## Locating the biaxial strain in the (001) plane that yields a desired density for SnSiO4 (Cmmm)

For SnSiO4 (Cmmm), we vary the biaxial strain in the (001) plane until the density matches 6.26 g/cm³ to within 0.01 g/cm³, calculated with LDA in GPAW 26.7.0. No setting other than -3, -2, -1 and 0 % can be sampled.

Starting from 0 %, the calculation gives 6.02 g/cm³. The value obtained so far is too low. It is known that stretching a crystal usually lowers its density, so the search moves to -1 % and obtains 6.10 g/cm³. Drawing a straight line through the last two results points to about -3.0 %. The run at -3 %, closest to this, gives 6.26 g/cm³. This value falls inside the tolerance, which concludes the search.